The question here is at which biaxial strain in the (111) plane the Fermi velocity of Ir (fcc) reaches 8.05 ×10⁵ m/s, within 0.02 ×10⁵ m/s. We answer it with LAK calculations in VASP 6.6.1. The available settings are limited to -0.75, 0, +0.75 and +1.5 %.

Starting at +0.75 %, the result is 7.90 ×10⁵ m/s.

Too low so far. To see which way the value moves, we make a second run at +1.5 %, which gives 7.74 ×10⁵ m/s.

A linear estimate from the last two runs points to about +0.05 %. The nearest setting we can use is 0 %, and it gives 8.05 ×10⁵ m/s.

This lies within the tolerance around the target of 8.05 ×10⁵ m/s, and the search stops after three runs.